# Searching crystals that contain nickel for a wanted density

There are 11 crystals that contain nickel to choose from. We look for one with a density of 7.831 g/cm³, within 0.300 g/cm³. The density is calculated with PBEsol in VASP, one candidate at a time.

Each candidate comes with a known mean atomic mass. Here are the values.

| candidate | structure | mean atomic mass (u) |
|---|---|---|
| Al4NiRhRu2 | Cmmm | 59.0 |
| Mn6NiPt | P4/mmm | 72.9 |
| Ba2NiWO6 | Fm-3m | 61.3 |
| Sr3NiIrO6 | R-3c | 55.4 |
| NiAuPd2Ge2 | P-6m2 | 102.3 |
| FeNi3PtRu3 | P-4m2 | 91.3 |
| AlNiF5 | Immm | 25.8 |
| Al6NiPt3 | P3m1 | 80.6 |
| NiMoSi | half-Heusler | 60.9 |
| Mn9Ni2Pt | P4/mmm | 67.2 |
| Li6NiPb2 | P-62m | 57.2 |

Among crystals that contain nickel, a higher mean atomic mass mostly goes with a higher density. This is known from earlier results. It guides the choice of candidates.

We start with FeNi3PtRu3. The result is 12.428 g/cm³. The result is above the target. The next candidate should have a lower mean atomic mass. We take Li6NiPb2, whose mean atomic mass is 57.2 u. It gives 5.290 g/cm³. The last two results give a linear estimate. The target should lie at a mean atomic mass of about 69.3 u. Among those left, Mn9Ni2Pt is closest at 67.2 u. It yields 10.021 g/cm³. A linear estimate from the last two results points to a mean atomic mass near 62.6 u. The closest remaining candidate is Ba2NiWO6 (61.3 u). The result is 7.926 g/cm³. The result is close enough to the target. This crystal is the answer.